Choosing biaxial strain in the plane normal to [001] to set the volume per atom of MgO (rock salt)

I search for the biaxial strain in the plane normal to [001] that brings the volume per atom of MgO (rock salt) to 9.55 Å³ ± 0.02 Å³, calculating with r2SCAN in the unnamed code. Available settings: 0, +0.5, +1, +2, +2.5 and +3 %. Calculations at other settings are not possible.

Starting at 0 %, I get 9.29 Å³. The value so far is too low. Since stretching a crystal usually gives it more volume, I moved to +0.5 %, which gives 9.36 Å³. A linear estimate from the two latest runs gives about +1.86 %. The closest setting I can use is +2 %. It gives 9.55 Å³. The value is close enough to 9.55 Å³, so I end the search after three runs.